The question is which biaxial strain in the (0001) plane gives NaNbS2 (P6_3/mmc) a density of 4.272 g/cm³, within 0.007 g/cm³. Runs at several settings with PET-MAD-S 1.6 in UPET answer it. For reference, the available settings are -2.25, -1.5, -0.75 and 0 %, and no others.

The search starts at 0 %, with a result of 4.184 g/cm³. So far the result is too low, and stretching a crystal usually lowers its density. The search therefore continues with -0.75 %, and the value becomes 4.230 g/cm³.

A straight line through the last two runs reaches the target at about -1.43 %. The nearest available setting is -1.5 %, which gives 4.277 g/cm³. This lies within the tolerance, so the search ends after three runs.